Which of 13 crystals that contain zinc has a formation energy of -2.456 eV/atom, within 0.090 eV/atom? The formation energy is calculated with PBE in the unnamed code, one candidate at a time.

The mean nearest-neighbour distance of each candidate, known from earlier calculations:

| candidate | structure | mean nearest-neighbour distance (Å) |
|---|---|---|
| ZnTe | rock salt | 2.885 |
| CsLaZnTe3 | Cmcm | 2.996 |
| ZnCd2O3 | Imm2 | 2.072 |
| Mg2ZnGeO4 | R3m | 2.172 |
| ScZnGaO4 | Imma | 2.027 |
| Zn4Cd4TeSe3S4 | Pm | 2.476 |
| Zn2Pb2Te3Se | R3m | 2.796 |
| MgZn2CdTe4 | P-4m2 | 2.729 |
| CsYZn8 | C2/m | 2.763 |
| HfZnO3 | Cm | 1.983 |
| Zn2Hg2Te3Se | R3m | 2.688 |
| Mg6Zn2BN | P4/mmm | 2.360 |
| ZnGeO2 | P4/nmm | 2.071 |

The choice is guided by earlier results for crystals that contain zinc: where the mean nearest-neighbour distance is larger, the formation energy is mostly higher as well. The search starts with ZnGeO2, which gives -1.028 eV/atom. That is too high, so a crystal with a smaller mean nearest-neighbour distance is next: HfZnO3, at 1.983 Å. It gives -2.469 eV/atom. That matches the target of -2.456 eV/atom, so this is the crystal sought. The search ends after two runs.